### Finding the biaxial strain in the (001) plane that gives Mg4Te3S (Cm) a desired in-plane stress

The question here is at which biaxial strain in the (001) plane the in-plane stress of Mg4Te3S (Cm) reaches 0.372 GPa, within 0.090 GPa. Calculations with HSE06 in the unnamed plane-wave code are used to answer it. Calculations are available only at the following settings: -1.5, -0.75, +0.75 and +1.5 %.

A first calculation at -0.75 % yields -0.438 GPa.

The value so far is too low. Since more stretching needs more tensile stress, the next setting to try is +0.75 %, which gives 0.423 GPa. This is close enough to 0.372 GPa to end the search, which took two runs in total.